The question here is which of 10 crystals of space group R3c that contain sulfur has a band gap of 1.6 eV, to within 0.1 eV. I calculated the band gap of the candidates one after another with HSE06@PBE, using GPAW. For the geometries, I used structures relaxed beforehand with a different method, PBEsol.

The mean atomic mass of each candidate is already known and is listed in the table below.

| candidate | mean atomic mass (u) |
|---|---|
| Li3SbS3 | 34.11 |
| AlInS3 | 47.60 |
| In3SbS3 | 80.34 |
| Ag3SbS3 | 77.36 |
| NaSbS3 | 48.19 |
| LiNbS3 | 39.21 |
| Ag3PS3 | 64.39 |
| Au3PS3 | 102.58 |
| Na3AsS3 | 34.30 |
| Ag3AsS3 | 70.67 |

Among crystals of space group R3c that contain sulfur, a higher mean atomic mass has in earlier calculations mostly gone together with a smaller band gap, and I relied on this to choose the next candidate. I began with In3SbS3 and found a band gap of 1.4 eV. That is too low. Moving to a lower mean atomic mass, I calculated Ag3SbS3, whose mean atomic mass is 77.36 u, and found 1.2 eV. The result for Ag3SbS3 moved away from the target, contrary to the rule of thumb, so the mean atomic mass is evidently not all that matters. I continued the search nonetheless. Since the result is below the target, the next candidate was Ag3PS3, with a lower mean atomic mass of 64.39 u. This gave 1.9 eV. Drawing a straight line through the two most recent points, I expect the target at a mean atomic mass of roughly 69.95 u. I therefore calculated Ag3AsS3, whose mean atomic mass of 70.67 u is the closest left, and obtained 1.7 eV. With this result inside the tolerance, I identified this crystal as the one sought.